A search for a given band gap among crystals of space group P3m1

We search 10 crystals of space group P3m1 for a band gap of 1.03 eV, within 0.02 eV, using G0W0@PBE calculations in VASP 6.6.1, one candidate after another. Before these calculations, the structures had been relaxed with another method, PBE+D3(BJ). Below, the known mean atomic mass of each candidate is listed:

```
candidate   mean atomic mass (u)
Ga2TeSe                     86.5
SiSeS                       46.4
Hf4SeS7                     84.8
LaInTe3                    127.3
Al4TeSe2S                   53.2
Ga3InTeSe3                  86.1
LaAlTe3                    109.7
LaGaTe3                    118.3
Zr2SeS3                     59.6
SnPbP2                      97.0
```

To pick the next candidate, we use a trend seen in earlier results for crystals of space group P3m1: a higher mean atomic mass mostly comes with a smaller band gap. First, Al4TeSe2S is calculated, giving 1.42 eV. That is too high, so the next candidate should have a higher mean atomic mass: Ga2TeSe, with 86.5 u. It gives 0.95 eV. Drawing a straight line through the last two results gives a mean atomic mass of about 80.8 u. The closest remaining candidate is Hf4SeS7, at 84.8 u, which gives 1.50 eV. With the value above the target, Ga3InTeSe3 is chosen for its higher mean atomic mass of 86.1 u. It yields 1.05 eV. Ga3InTeSe3 meets the target of 1.03 eV with 1.05 eV, after four runs.